Calculations with PBEsol in SIESTA 5.4.2 are used to identify the strain along [001] under uniaxial stress that brings the uniaxial stress of CoCu2Ag (Pmm2) to 1.08 GPa, within 0.20 GPa. The set of permitted settings comprises -1.6, -0.8, +0.8 and +1.6 % and nothing beyond these.

The search begins at −1.6 %, where the result is −2.27 GPa. The result so far is too low. The relation that more stretching needs more tensile stress determines the side on which the search continues, and the calculation at −0.8 % yields −1.11 GPa. According to a linear estimate from the last two runs, the target lies at about +0.71 %. The calculation is carried out at +0.8 %, the nearest available setting, and produces 1.21 GPa. This value lies within the tolerance, and the search concludes.